Goal: find among 13 crystals that contain beryllium a crystal whose band gap is 0.429 eV, within 0.100 eV. Each candidate was calculated separately with r2SCAN in GPAW. The crystal structures had been relaxed with PBEsol before these calculations.

Each candidate's mean atomic mass was available before the search:

| candidate | structure | mean atomic mass (u) |
|---|---|---|
| BeCd2Te2Se | P3m1 | 95 |
| BeTe3 | P-42_1m | 98 |
| Zn3Be3Te2Se3S | P31m | 62 |
| BeAu2 | I4/mmm | 134 |
| Zn3BeSeS3 | P3m1 | 48 |
| BeCdSeS | Pmm2 | 58 |
| Be3HgTe4 | P-43m | 92 |
| RbBe2BO3F2 | R32 | 22 |
| BeS | zinc blende | 21 |
| Zn3BeS4 | P3m1 | 42 |
| MnBe3Au3Hg | R3 | 109 |
| BeGeAs2 | R3m | 58 |
| BePbSeS | Pmm2 | 82 |

We used a trend from earlier results for crystals that contain beryllium: those with a higher mean atomic mass mostly have a smaller band gap.

First calculated was BeCd2Te2Se, with a band gap of 1.026 eV. Since the result was too high, we chose MnBe3Au3Hg, with a higher mean atomic mass (109 u). Its result was 0.000 eV. The last two results, on a straight line, pointed to a mean atomic mass of about 103 u. Among those left, BeTe3 (98 u) was nearest. Its result was 0.382 eV. This crystal met 0.429 eV, which ended the search after three runs.